# Searching films that contain selenium for a chosen minimum direct gap

Among 9 films that contain selenium, we look for a minimum direct gap of 1.86 eV with a tolerance of 0.07 eV. The minimum direct gap of each candidate is calculated with PBEsol in VASP 6.6.1, one at a time.

From earlier calculations, the mean nearest-neighbour distance of every candidate is already known:

| candidate | crystal structure | film | mean nearest-neighbour distance (Å) |
|---|---|---|---|
| Sn2Pb3Te3Se2(010) | Imm2 | 6.3 Å | 2.878 |
| Zn5SeS4(11-20) | R3m | 3.8 Å | 2.252 |
| ZnSe(10-10) | wurtzite | 6.9 Å | 2.371 |
| Zn5TeSe2S2(11-20) | R3m | 7.9 Å | 2.352 |
| In4CdP4Se(11-20) | R3m | 8.4 Å | 2.518 |
| ZnBeCdSe3(11-20) | P3m1 | 4.0 Å | 2.295 |
| NaLiSb2Se4(010) | Cm | 5.7 Å | 2.602 |
| MgPbSeS(11-20) | P-6m2 | 3.9 Å | 2.613 |
| CaPbTeSe(11-20) | – | 9 Å, Se at the surface | 2.929 |

To decide which candidate to try, we use what is known about films that contain selenium. Earlier results show that those with a larger mean nearest-neighbour distance mostly have a smaller minimum direct gap.

First, NaLiSb2Se4(010) is calculated. The result is a minimum direct gap of 0.56 eV. To raise the result, we choose a smaller mean nearest-neighbour distance. The candidate ZnBeCdSe3(11-20) (2.295 Å) gives 2.52 eV. Linear estimate from the last two results: mean nearest-neighbour distance about 2.398 Å. The nearest remaining candidate, ZnSe(10-10) at 2.371 Å, gives 1.85 eV. No further crystals need to be checked, because this result is within the tolerance. This crystal is the one that was looked for.